### Matching a target change in volume per atom within a set of point defects in crystals that contain arsenic

We want to find which of 10 point defects in crystals that contain arsenic has a change in volume per atom of 4.43 %, within 0.10 %. We calculate the change in volume per atom for one candidate at a time with r2SCAN in the unnamed plane-wave code.

Each candidate's distance to the site's neighbours is known from earlier calculations. The values are as follows.

```
candidate    crystal structure                      defect  mean distance to neighbours (Å)
AlIn5As6                    Cm                    16.7% Sn                            2.751
Al4Ga4As5P3                 Pm  Cd-doped, cell of 32 atoms                            2.554
Al5In2As4P3                R3m  Si-doped, cell of 42 atoms                            2.469
Al5GaAs6                  Pmm2   S-doped, cell of 48 atoms                            2.476
In4As2PN                    Cm   O-doped, cell of 32 atoms                            2.535
Al2Ga4Sb5As               P3m1  Sn-doped, cell of 48 atoms                            2.631
AlGa3AsN3                 P3m1                     5.56% C                            1.976
GaInAsP             I2_12_12_1                    12.5% Cd                            2.591
Al6Sb3AsP2                Pmm2  Cd-doped, cell of 48 atoms                            2.750
Ga2AgAsSe2               I-4m2  Zn-doped, cell of 30 atoms                            2.450
```

Earlier results show a trend for point defects in crystals that contain arsenic. When their distance to the site's neighbours is larger, their change in volume per atom is mostly larger as well, so I let this guide the choice.

The search opens with Si-doped Al5In2As4P3, which gives 0.65 %.

Since the last value is too low, the next candidate is AlIn5As6 with 16.7% Sn, with a larger distance to the site's neighbours of 2.751 Å. We obtain 4.40 %.

This matches 4.43 % within the tolerance, so the search ends here after two runs.